## Search among crystals of space group I4/mmm that contain oxygen for a target Young's modulus

Which of 10 crystals of space group I4/mmm that contain oxygen has a Young's modulus of 62.86 GPa, within 7.00 GPa? The Young's modulus is calculated with PBEsol in Quantum ESPRESSO, one candidate at a time.

From earlier calculations, the formation energy is known for each candidate. The values are:

```
candidate	formation energy (eV/atom)
BaO2	-1.9644
InO	-1.3968
Mg2ZnO3	-2.3161
Ti2N2O	-2.0637
Mg2HgO3	-1.7543
Na2HgO2	-1.1127
Rb2HgO2	-1.0931
Cs2HgO2	-1.1086
Sr2TiO4	-3.1759
K2SrSb2O7	-1.8663
```

Earlier results for crystals of space group I4/mmm that contain oxygen show that those with a higher formation energy mostly have a lower Young's modulus. This guides the choice of candidates. The search starts with Mg2ZnO3, which gives 259.68 GPa. Too high. A crystal with a higher formation energy is chosen, Rb2HgO2 (-1.0931 eV/atom), and gives 32.98 GPa. A straight line through the last two results puts the target at a formation energy of about -1.2543 eV/atom. Of the remaining candidates, Na2HgO2 comes nearest (-1.1127 eV/atom) and gives 60.79 GPa. This crystal is the one sought, and the search stops after three runs.